**Locating the biaxial strain in the (10-10) plane at which Ba2NaLiAs2 (P-62m) attains a given volume per atom**

The aim here is to find the biaxial strain in the (10-10) plane for which Ba2NaLiAs2 (P-62m) has a volume per atom of 28.67 Å³, within 0.05 Å³, using CHGNet 0.3.0 calculations in the chgnet package. Runs are limited to -3, -1.5, 0, +1.5 and +3 %, and no intermediate settings are available.

Starting at 0 %, we obtain 29.13 Å³. So far the value is too high. It is known that stretching a crystal usually gives it more volume. The search therefore moves to -3 %, which gives 28.69 Å³. The result is within the tolerance of the target value, so no further runs are needed.